Which of 9 crystals that contain titanium has a density of 2.6 g/cm³, within 0.1 g/cm³? The density is calculated for one candidate at a time with r2SCAN+D3(BJ) in VASP 6.6.1. The following table gives the known mean atomic mass of every candidate.

| candidate | structure | mean atomic mass (u) |
|---|---|---|
| TiTaSnS6 | P3m1 | 59.99 |
| Ti4Se7S | P3m1 | 64.69 |
| Ti2TeSe2S | Pm | 68.89 |
| Hf2TiSe6 | C2/m | 97.63 |
| ZrTi2Sn2Se10 | C2/m | 80.94 |
| TiCl4 | P2/c | 37.93 |
| TiBrCl3 | P1 | 46.82 |
| Ti2PTe2 | R-3m | 76.38 |
| Ti2Sn2SeS7 | P3m1 | 53.05 |

Earlier results for crystals that contain titanium show that those with a higher mean atomic mass mostly have a higher density. This guides the choice of candidate.

Ti2TeSe2S is taken first. Its density is 5.0 g/cm³.

With the result above the target, TiCl4 follows, having a mean atomic mass of 37.93 u, which is lower. Its result is 2.6 g/cm³.

The result falls within the tolerance of the target, so this is the crystal being sought.